Search among crystals with the rock-salt structure for a given mean nearest-neighbour distance

Calculations with PW91 in Quantum ESPRESSO, one candidate at a time, look for a mean nearest-neighbour distance of 2.6002 Å within 0.0300 Å among 8 crystals with the rock-salt structure.

Candidates and their known mean atomic mass:

| candidate | mean atomic mass (u) |
|---|---|
| PbTe | 167.4 |
| GeTe | 100.1 |
| PbSe | 143.1 |
| MgS | 28.2 |
| NaI | 74.9 |
| PbS | 119.6 |
| LiI | 66.9 |
| AgF | 63.4 |

In earlier results for crystals with the rock-salt structure, mean atomic masses and mean nearest-neighbour distances mostly rise together: a higher mean atomic mass usually means a larger mean nearest-neighbour distance. This guides the choice.

Candidate 1 is GeTe, with a mean nearest-neighbour distance of 3.0070 Å.

The result is too high, which points to a lower mean atomic mass. The next candidate is therefore MgS, with a mean atomic mass of 28.2 u, and it gives 2.6163 Å.

Close enough to 2.6002 Å, so this is the crystal sought.